At which biaxial strain in its plane does the mean nearest-neighbour distance of CdPSe3 (single layer) come to 2.324 Å, to within 0.001 Å? Calculations with PBEsol in VASP 6.6.1 are used to find out. Settings other than 0, +1, +2 and +4 % cannot be run.

The first run, at 0 %, gives 2.318 Å.

Stretching a crystal usually moves its atoms apart, and the value so far is too low. The next run accordingly uses +2 % and yields 2.333 Å.

A linear estimate from the last two points puts the target near +0.8 %. The run at +1 %, the closest available setting, gives 2.325 Å.

The result is within the tolerance, so no further runs are needed. Total: three runs.